Which of 11 rhenium-doped crystals has a substitution energy of 5.54 eV, within 0.20 eV? The substitution energy is calculated with PBEsol in the unnamed code, one candidate at a time. For each candidate, the distance to the site's neighbours is known from earlier calculations:

```
candidate   crystal structure                      defect  mean distance to neighbours (Å)
NiO                      R-3m  Re-doped, cell of 28 atoms                           2.0414
WN                    WC type  Re-doped, cell of 36 atoms                           2.3160
Ni                        fcc  Re-doped, cell of 27 atoms                           2.4613
Cu2ZnSnSe4                I-4  Re-doped, cell of 40 atoms                           2.3762
GaP               zinc blende  Re-doped, cell of 32 atoms                           2.2763
Nb3Mo13                 Pm-3m  Re-doped, cell of 32 atoms                           2.7176
SrTiO3                 I4/mcm  Re-doped, cell of 40 atoms                           1.9546
MgO                 rock salt  Re-doped, cell of 54 atoms                           2.1786
Pd                        fcc  Re-doped, cell of 27 atoms                           2.6962
MnAl12                   Im-3  Re-doped, cell of 52 atoms                           2.6957
W2B                    I4/mcm  Re-doped, cell of 24 atoms                           2.7423
```

Within rhenium-doped crystals, earlier data link a larger distance to the site's neighbours with a lower substitution energy in most cases. This guides the choice, and the rule is not applied beyond rhenium-doped crystals.

1. First candidate: Re-doped MnAl12, giving -0.37 eV.
2. The result falls short of the target. Next is Re-doped NiO, whose distance to the site's neighbours is smaller at 2.0414 Å, and it gives 2.47 eV.
3. Below target, so a smaller distance to the site's neighbours is needed. Re-doped SrTiO3, at 1.9546 Å, gives 5.41 eV.

This matches the target of 5.54 eV within the tolerance, so the crystal is the one looked for.